# BeRh (CsCl type): lattice parameter a against share of Be replaced by Al

We search for the share of Be replaced by Al that brings the lattice parameter a of BeRh (CsCl type) to 2.842 Å. The tolerance is 0.010 Å. All runs use PBEsol in VASP. Calculations can be done for 0, 33.3, 66.7 and 100 % and for no other setting.

First run: at 66.7 %, the value is 2.908 Å.

This lies above the target. A second run at 33.3 % should show which way to go. It yields 2.836 Å. This falls within the tolerance of the target value, 2.842 Å. The search ends after two runs.